The question is which of 15 crystals that contain bromine has an electronic permittivity of 2.9, within 0.1. We calculate the electronic permittivity for one candidate at a time, with PBEsol in VASP 6.6.1.

The following table gives, for each candidate, the band gap as found in earlier calculations.

```
candidate	structure	band gap (eV)
Na2CuBr3	P-3m1	1.38
Cs2IBrO6	Cm	3.08
Rb3AgBr4	Pm-3m	1.41
K2BrClO6	R3m	4.34
Rb4Br3Cl	Im-3m	4.19
LaBr2Cl	Pm	3.37
Cs2NaScBr6	Fm-3m	3.15
RbAlBr4	P2_1/c	2.69
KAgBr2	Pmmn	1.92
K2PtBr4	P4/mmm	1.39
YTlBr4	Cmmm	2.75
Ca2BrN	R-3m	2.31
LiBr	wurtzite	4.83
Cs2AgBiI4Br2	I4/mmm	0.73
NaAgIBr	R3m	1.83
```

To guide the choice, we rely on a trend seen in earlier results for crystals that contain bromine: where the band gap is larger, the electronic permittivity is mostly lower.

The first calculation, for Rb3AgBr4, gives 3.4. Too high. The next candidate should have a larger band gap, so we take NaAgIBr, whose band gap is 1.83 eV. Result: 4.6. The result for NaAgIBr moved away from the target, against the rule of thumb. So the band gap is not all that counts. We continue the search. Since we are above the target, we move to a larger band gap. Rb4Br3Cl, at 4.19 eV, gives 2.9. Hence this crystal is the one we set out to find, and the search ends.